Among 13 crystals of space group Pmn2_1, we searched for one with an effective hole mass of 0.951 mₑ, within 0.070 mₑ, calculating the effective hole mass with PBE in VASP for one candidate at a time.

Values of the minimum direct gap from earlier calculations were available for all candidates and are given below.

```
candidate	minimum direct gap (eV)
NbVS5	0.7
Li3AsO4	4.3
TiGeO4	1.6
Cs2InAuBr6	0.6
Al2PCl	1.7
SrMgF4	6.1
TaNbS5	0.9
SnSiO4	1.7
RuTeSe	0.8
HfTiNi2Sn2	0.4
Li3BiO4	1.4
OsTeSe	0.9
Sc2TiPbO6	2.3
```

Among crystals of space group Pmn2_1, a larger minimum direct gap had mostly gone with a larger effective hole mass in earlier results, and this was used to select the next candidate.

We began with HfTiNi2Sn2, which gave 0.746 mₑ. The value lay below the target, and the search moved to a larger minimum direct gap. The candidate TaNbS5, with a minimum direct gap of 0.9 eV, gave 0.967 mₑ. The result met the target of 0.951 mₑ within the tolerance, and this crystal was taken as the one sought.